### Tuning the band gap of SnO2 (Fd-3m) by shear strain between [110] and [001]

At which shear strain between [110] and [001] does the band gap of SnO2 (Fd-3m) come to 1.855 eV, within 0.007 eV? We answer this with calculations using PBEsol in VASP. The setup permits runs at 0, +1.5, +3 and +4.5 %. No intermediate or further settings enter the calculation.

We begin with a run at 0 %. It gives 1.945 eV. The first run uses the outermost setting and returns a value that is too high, so every remaining candidate lies on one side of it. The next run uses +1.5 % and gives 1.902 eV. Drawing a straight line through the last two results, we expect the target at about +3.1 %. The run at +3 %, the nearest setting, yields 1.853 eV. With this result inside the tolerance around the target of 1.855 eV, the search concludes after three runs.